### VTe (Cmcm): setting the volume per atom by strain along [100] under uniaxial stress

The question is which strain along [100] under uniaxial stress brings the volume per atom of VTe (Cmcm) to 20.71 Å³, within 0.01 Å³. Calculations with PBEsol in GPAW answer it. Runs are possible only at -1.2, 0, +1.2 and +2.4 %.

The search starts at 0 %. The result is 20.65 Å³. The value so far is too low. It is known that stretching a crystal usually gives it more volume. This points to +1.2 %. The run there gave 20.71 Å³. The value falls inside the tolerance. The search took two runs in all.